Memo: thickness of a film with (110) faces needed to reach a target mean nearest-neighbour distance for AlN (zinc blende)

The task is to locate the thickness of a film with (110) faces at which AlN (zinc blende) reaches a mean nearest-neighbour distance of 1.861 Å, with a tolerance of 0.002 Å. Calculations were done with SevenNet-l3i5+D3(BJ) in SevenNet 0.13.0. Only the following settings can be checked: 6.2, 9.3, 12.4 and 15.6 Å.

Run 1 was made at 9.3 Å and gave 1.850 Å. Too low. With only one point the direction is unclear, so 12.4 Å was tried next, giving 1.861 Å. This lies within tolerance of the target of 1.861 Å, and the search ends after two runs.